This brief records a search for the share of N replaced by As that brings the density of BN (zinc blende) to 3.5 g/cm³, to within 0.1 g/cm³, using rev-vdW-DF2 as implemented in CP2K. Results can be obtained at 0, 25, 50, 75 and 100 %. Intermediate or additional settings are not available.

At 25 %, the initial calculation yields 4.3 g/cm³. The value exceeds the target, and one run alone does not indicate the direction of change. A second run at 0 % yields 3.5 g/cm³. The target is thereby reached within the tolerance, which ends the search after a total of two runs.